Finding the strain along [111] under uniaxial stress that gives SiO2 (Fd-3m) a chosen uniaxial stress

Which strain along [111] under uniaxial stress gives SiO2 (Fd-3m) a uniaxial stress of −2.432 GPa, within 0.500 GPa? To find out, we calculate the uniaxial stress with PET-OMAD-S+D3(BJ) in UPET at several settings. The choice is restricted to -2.4, -1.2, +1.2 and +2.4 %, since these are the only settings at which a run can be made.

We begin at −2.4 % and obtain −4.742 GPa. So far the value is too low. Physics gives a clear hint here: more stretching needs more tensile stress. Following that hint, we move to +1.2 % and obtain 2.374 GPa. Drawing a straight line through the last two results, we expect the target at roughly −1.2 %. We run at −1.2 %, the closest available setting, and obtain −2.351 GPa. This result lies within the tolerance, which completes the search.